Goal: find which of 12 crystals that contain boron comes to a static permittivity of 8.66, within 0.20. I ran LDA in VASP 6.6.1, one candidate after another. For each candidate, the minimum direct gap from earlier calculations is as follows.

| candidate | structure | minimum direct gap (eV) |
|---|---|---|
| AlB2N3 | P6_3mc | 4.9 |
| TaNbB2O8 | I-4m2 | 3.1 |
| BN | zinc blende | 8.8 |
| KLi2BN2 | I4/mmm | 3.9 |
| BAs | zinc blende | 3.3 |
| BP | zinc blende | 3.4 |
| AlBN2 | P-4m2 | 3.0 |
| BN | wurtzite | 8.3 |
| BPO4 | P3_121 | 7.4 |
| BSb | zinc blende | 2.8 |
| InB3N4 | P-43m | 3.4 |
| BP | wurtzite | 2.7 |

Earlier results for crystals that contain boron show that those with a larger minimum direct gap mostly have a lower static permittivity. I used this to guide the choice. First candidate: BP (zinc blende), with 9.30. That is too high, so next is a crystal with a larger minimum direct gap: KLi2BN2, with 3.9 eV. It gives 11.08. KLi2BN2 broke the rule of thumb, moving away from the target, so minimum direct gap is only a rough guide. The search continued. To bring the value down I chose AlB2N3, with a larger minimum direct gap (4.9 eV). It gives 8.80. That is close enough to 8.66, so the search ends with this crystal.